Searching films with (110) faces for a target density of states near the Fermi level

Which of 12 films with (110) faces has a density of states near the Fermi level of 0.348 states/eV per atom, within 0.010 states/eV per atom? The density of states near the Fermi level is calculated for one candidate at a time with r2SCAN in the unnamed code.

Earlier calculations give the mean nearest-neighbour distance of each candidate:

```
candidate         crystal structure                     film  mean nearest-neighbour distance (Å)
Al2NiRu(110)                 P4/mmm                    8.4 Å                                2.480
PbBi(110)                    P4/mmm                    5.0 Å                                3.205
MnAl2Ni(110)                 P4/mmm                    7.9 Å                                2.468
NiPtSi2(110)                 Pmc2_1                    8.8 Å                                2.296
LaPt2Si2(110)                P4/nmm                    4.3 Å                                2.522
AuPd(110)                    P4/mmm                    6.0 Å                                2.822
TiNbC2(110)                  P4/mmm                   11.0 Å                                2.133
In2Ni3Bi2(110)                 C2/m                    7.9 Å                                2.563
Pd4As4TeSe3(110)                  –   9 Å, Te at the surface                                2.460
Al2GaNi3Cu3(110)                  –  12 Å, Ga at the surface                                2.426
Hf3CN2(110)                  I4/mmm                    6.9 Å                                2.215
Sr2SnBiP2(110)                 P4mm                    9.4 Å                                2.682
```

Previous work on films with (110) faces shows that their mean nearest-neighbour distances and densities of states near the Fermi level mostly increase together, which guides the selection.

1. Starting with PbBi(110), we obtain a density of states near the Fermi level of 0.441 states/eV per atom.
2. Since the value exceeds the target, AuPd(110) follows, with a smaller mean nearest-neighbour distance of 2.822 Å. It yields 0.998 states/eV per atom.
3. The result for AuPd(110) moved away from the target, against the rule of thumb. So the mean nearest-neighbour distance is not all that counts, and the search continues. To lower the result, we choose TiNbC2(110), whose mean nearest-neighbour distance of 2.133 Å is smaller. The calculation gives 0.325 states/eV per atom.
4. Based on a straight line through the last two values, the target lies at a mean nearest-neighbour distance of approximately 2.157 Å. The closest candidate not yet calculated is Hf3CN2(110), at 2.215 Å, and its result is 0.215 states/eV per atom.
5. The calculation for Hf3CN2(110) moved away from the target. The mean nearest-neighbour distance is therefore not the only guide, but the search goes on. To raise the result, we choose Al2GaNi3Cu3(110), whose mean nearest-neighbour distance of 2.426 Å is larger. The calculation gives 0.453 states/eV per atom.
6. The last two results, joined by a straight line, reach the target at a mean nearest-neighbour distance of about 2.333 Å. Next comes NiPtSi2(110), the closest left at 2.296 Å, which gives 0.355 states/eV per atom.

The search stops here, since this crystal meets the requirement. It took six runs.